Finding the biaxial strain in the (001) plane that gives Sr2TiNbO6 (P4/mmm) a chosen density

Here we search for the biaxial strain in the (001) plane that brings the density of Sr2TiNbO6 (P4/mmm) to 5.333 g/cm³, to within 0.010 g/cm³. Each trial is a calculation with MACE-MPA-0 in MACE 0.3.16. Only -3, -2, -1 and 0 % are available as settings for the runs, and any answer must be chosen from among them.

At 0 %, the starting point of the search, the result is 5.266 g/cm³. With a value that is too low, we can use what physics tells us to pick the next setting. In this case stretching a crystal usually lowers its density, which points toward −1 %, and that setting gives 5.339 g/cm³. This is close enough to 5.333 g/cm³ to count as a match, so no further runs are needed. In total we made two runs.